# The minimum direct gap of films with (10-11) faces: a search for a given value

To find a crystal among 15 films with (10-11) faces with a minimum direct gap of 3.105 eV, within 0.100 eV, the candidates were calculated one by one with r2SCAN, using VASP 6.6.1.

Values of the mean nearest-neighbour distance for all candidates came from earlier calculations and are shown below.

| candidate | crystal structure | film | mean nearest-neighbour distance (Å) |
|---|---|---|---|
| TiO2(10-11) | P6_222 | 7.8 Å | 1.812 |
| CaZn2Sb2(10-11) | P-3m1 | 13.6 Å | 2.750 |
| CaZn2P2(10-11) | P-3m1 | 6.1 Å | 2.426 |
| GaSiO3(10-11) | P-31m | 10.1 Å | 1.761 |
| La2SO2(10-11) | P-3m1 | 12.4 Å | 2.496 |
| CdTiO3(10-11) | R-3 | 8.7 Å | 1.917 |
| LuInO3(10-11) | R-3 | 9.2 Å | 2.103 |
| MgAl2C2(10-11) | P-3m1 | 5.2 Å | 2.059 |
| B(10-11) | R-3m | 4.0 Å | 1.680 |
| Rb2CO3(10-11) | P6_3/mcm | 6.1 Å | 1.774 |
| BeF2(10-11) | P6_222 | 10.0 Å | 1.501 |
| GeSb2Te2Se2(10-11) | R-3m | 10.6 Å | 2.711 |
| BaCd2P2(10-11) | P-3m1 | 10.3 Å | 2.742 |
| La2O3(10-11) | P-3m1 | 8.9 Å | 2.290 |
| CaMg2Sb2(10-11) | P-3m1 | 14.2 Å | 2.877 |

Earlier results for films with (10-11) faces showed that those with a larger mean nearest-neighbour distance mostly had a smaller minimum direct gap, and this guided the choice of candidates.

The calculation for MgAl2C2(10-11), the first candidate, gave 1.810 eV. To bring the value up, the search moved to a smaller mean nearest-neighbour distance: GaSiO3(10-11), with 1.761 Å, gave 3.815 eV. Based on a linear estimate from the last two results, the target corresponded to a mean nearest-neighbour distance of about 1.867 Å. Next came CdTiO3(10-11), the nearest remaining candidate (1.917 Å), which gave 3.136 eV. This crystal therefore matched the target of 3.105 eV, and the search was complete after three runs.